# A scan over the share of Ga replaced by Al to reach a wanted effective electron mass for ScGa3In2N6 (Cm)

We want to find the share of Ga replaced by Al that brings the effective electron mass of ScGa3In2N6 (Cm) to 0.166 mₑ, give or take 0.005 mₑ, using rev-vdW-DF2 in VASP 6.6.1. We took structures that had already been relaxed with PBE. Runs can be done at 0, 33.3, 66.7 and 100 %, but not at any setting in between or beyond.

Our starting point is 66.7 %, which gives 0.206 mₑ. We are above the target, and with only one run we cannot say which way to go. Trying 0 % gives 0.141 mₑ.

A straight line through the last two runs reaches the target at about 26 %. The nearest available setting is 33.3 %, which gives 0.166 mₑ. That is close enough to the target of 0.166 mₑ, so the search ends after three runs.